We have 8 crystals of space group R-3m and want one whose elastic constant C33 is 27 GPa, give or take 2 GPa. The elastic constant C33 is calculated with CP2K at the PBE+D3 level, one crystal at a time. From earlier calculations we already know the mean nearest-neighbour distance of each candidate:

| candidate | mean nearest-neighbour distance (Å) |
|---|---|
| Cd | 2.995 |
| CsRbBr2 | 3.603 |
| Al2TeSe2 | 2.581 |
| LiSbS2 | 2.709 |
| LiSbTe2 | 3.019 |
| Lu2BiAs | 2.916 |
| LiSbSe2 | 2.826 |
| CsRbCl2 | 3.441 |

A helpful pattern from earlier results on crystals of space group R-3m is that a larger mean nearest-neighbour distance usually comes with a lower elastic constant C33. We follow it when choosing.

The first candidate is Al2TeSe2. Its elastic constant C33 comes out as 40 GPa. Too high. Following the rule of thumb, we move to a larger mean nearest-neighbour distance and try LiSbS2 (2.709 Å), which gives 73 GPa. With LiSbS2, we have moved away from the target despite the rule of thumb. The mean nearest-neighbour distance alone does not decide the result, and we carry on searching. We are above the target, so we go to Cd, whose mean nearest-neighbour distance is larger at 2.995 Å. This gives 28 GPa. The result is near enough to 27 GPa, and this crystal is the one we wanted.